This search identifies, among 10 crystals that contain lithium, a crystal whose band gap equals 1.18 eV within 0.05 eV, calculating one candidate at a time (LDA, FLEUR MaX-R8.1). Structures were relaxed beforehand with r2SCAN.

The table gives the known mean atomic mass of every candidate.

| candidate | structure | mean atomic mass (u) |
|---|---|---|
| LiScAuSn | F-43m | 92 |
| LiAuSn | P6_3/mmc | 108 |
| Li3Sb | Fm-3m | 36 |
| LiYRhSb | F-43m | 80 |
| Li7Sn2 | Cmmm | 32 |
| LiIn | CsCl type | 61 |
| LiZnP | half-Heusler | 34 |
| Li3As | Fm-3m | 24 |
| Li3Bi | Fm-3m | 57 |
| LiInAuSn | F-43m | 109 |

The choice is guided by earlier results for crystals that contain lithium: those with a higher mean atomic mass mostly have a smaller band gap.

We start with LiInAuSn, whose band gap comes out as 0.00 eV. This is too low, so a crystal with a lower mean atomic mass follows: Li7Sn2 (32 u), giving 0.00 eV. To raise the result, the next candidate has a lower mean atomic mass: Li3As at 24 u, yielding 1.18 eV. This crystal fulfils the requirement, and the search is complete after three runs.